Target: a mean nearest-neighbour distance of 2.571 Å (within 0.001 Å) for FeCo2Pd3 (Pmm2). The strain along [001] under uniaxial stress is varied and each setting is calculated with EAM in LAMMPS. Calculations are available only at -1.5, -1, -0.5 and 0 %.

At 0 %, the starting point, the result is 2.591 Å. The value so far is too high. Since stretching a crystal usually moves its atoms apart, the next run uses −0.5 %, which gives 2.586 Å. The change was in the right direction but too small. A run further on, at −1 %, gives 2.579 Å. By linear estimate from the last two runs, the target lies near −1.57 %. The run at −1.5 %, the closest setting available, gives 2.571 Å. This satisfies the tolerance. No more settings are tried.